This section looks at the band gap of SiGe5N8 (Pm). We look for the biaxial strain in the (010) plane where it equals 2.78 eV, within 0.02 eV. All runs use PBE+D3(BJ) in GPAW 26.7.0. The relaxation of the structures was done beforehand, with PBEsol. The runs are limited to -3, -2, -1 and 0 %.

The first run is at -3 %. It gives 2.86 eV.

The search started at one end of the range, and the result was too high. That leaves only the settings on one side. I chose -2 % for the next run. The result was 2.79 eV.

So the target of 2.78 eV is met within the tolerance. It took two runs.